Which of 11 crystals of space group P4/mmm has a density of 5.93 g/cm³, within 0.40 g/cm³? This is found by calculations with WC in SIESTA, one candidate at a time. The mean atomic mass of each candidate is available beforehand. It is shown here.

| candidate | mean atomic mass (u) |
|---|---|
| Ga2TeS | 74.78 |
| TaCo6W | 89.80 |
| In4NiAu | 119.16 |
| Hf2CN | 95.75 |
| Cs2CuSbBr6 | 93.05 |
| SrCa2PbO | 78.20 |
| Na2TiCrO6 | 24.18 |
| CsRbH2 | 55.10 |
| SrCaO2 | 39.92 |
| InCu2Ag | 87.45 |
| LiZn4Bi2P | 89.67 |

It has been found for crystals of space group P4/mmm that, where the mean atomic mass is higher, the density is mostly higher as well. This guides the search.

1. For CsRbH2, taken first, a density of 3.18 g/cm³ is found.
2. This is too low. So a crystal with a higher mean atomic mass is taken next: Ga2TeS, with 74.78 u. It gives 5.70 g/cm³.

This is the crystal that was looked for, and the search ends.